The question addressed here is at which biaxial strain in the (11-20) plane the density of W4Mo3N7 (P-6m2) reaches 13.031 g/cm³, within 0.020 g/cm³, and it is answered by CHGNet 0.3.0 calculations in the chgnet package. Calculations are available only at -2.4, -1.2, 0, +1.2 and +2.4 %, so the answer can be given only in terms of these settings.

The first run, at 0 %, gives 12.854 g/cm³.

The value obtained so far is too low, and since stretching a crystal usually lowers its density, the next run was placed at -1.2 %, which gave 12.950 g/cm³.

From a straight line through the last two results, the target should be reached at about -2.2 %, and the run at the nearest available setting, -2.4 %, yields 13.020 g/cm³.

Since this agrees with the target of 13.031 g/cm³ within the tolerance, no further runs are needed.